**Volume per atom of Bi2Se3 (tetradymite) as a function of pressure**

The pressure at which the volume per atom of Bi2Se3 (tetradymite) equals 28.44 Å³, to within 0.10 Å³, is found by calculations in the unnamed plane-wave code with r2SCAN+rVV10. The set of settings for which results can be obtained is limited to 0, 0.3, 0.7, 1.5, 3, 5, 7.5 and 10 GPa.

At 0 GPa, the first run yields 29.02 Å³. With the value too high, the next setting is chosen on the side indicated by physics: pressure lowers the volume per atom. This gives 0.3 GPa, with the result 28.78 Å³. Fitting a straight line to the last two runs gives roughly 0.73 GPa. The closest setting is 0.7 GPa, where the value is 28.46 Å³. This meets the target: at 0.7 GPa, the value is 28.46 Å³. The search took three runs.